### Screening crystals of space group Fm-3m by maximum zone-centre phonon frequency without LO shift

Which of 13 crystals of space group Fm-3m has a maximum zone-centre phonon frequency without LO shift of 375.89 cm⁻¹, to within 30.00 cm⁻¹? We calculate the maximum zone-centre phonon frequency without LO shift one candidate at a time with SevenNet-0 in SevenNet 0.13.0. The table below lists the volume per atom of each candidate, taken from earlier calculations.

```
candidate   volume per atom (Å³)
Cs3YbF6                    24.38
BaTi2SnO6                  12.73
Sr2CaMoO6                  14.56
SrTi2SnO6                  12.29
Ca2ZrRuO6                  13.20
Ag2SeBr6                   29.20
Na2YAuCl6                  30.42
CsGaCl3                    29.78
NiW3                       15.03
RbNa2BiI6                  53.01
Cs2InAuBr6                 35.11
CaTi2SnO6                  12.05
K3CeF6                     22.48
```

Among crystals of space group Fm-3m, a larger volume per atom has in earlier results mostly gone with a lower maximum zone-centre phonon frequency without LO shift, and we use this to pick the next candidate. We start with SrTi2SnO6, which gives 788.63 cm⁻¹. Too high, so we pick a larger volume per atom. For Ag2SeBr6, with 29.20 Å³, we get 169.90 cm⁻¹. Linear estimation from the last two results points to a volume per atom of about 23.57 Å³. Next is Cs3YbF6, closest at 24.38 Å³, giving 374.82 cm⁻¹. This crystal is the one we were looking for.